Calculations with G0W0@PBE (ABINIT) were used to establish which strain along [001] under uniaxial stress brings the band gap of PtS (P4_2/mmc) to 0.881 eV, with a tolerance of 0.020 eV. Structural relaxation had been carried out separately with r2SCAN, prior to the calculations reported here. At -1.5, 0, +1.5 and +3 %, and at no other setting, runs could be performed.

The first run, at 0 %, gives 1.093 eV. This is above the target, and since a single run does not show which direction to take, a second run follows at +1.5 %, giving 0.988 eV.

Next, +3 % is chosen as the available setting nearest to +3.0 %, where a straight line through the last two results meets the target. It gives 0.879 eV. This lies within the tolerance, so the search ends here.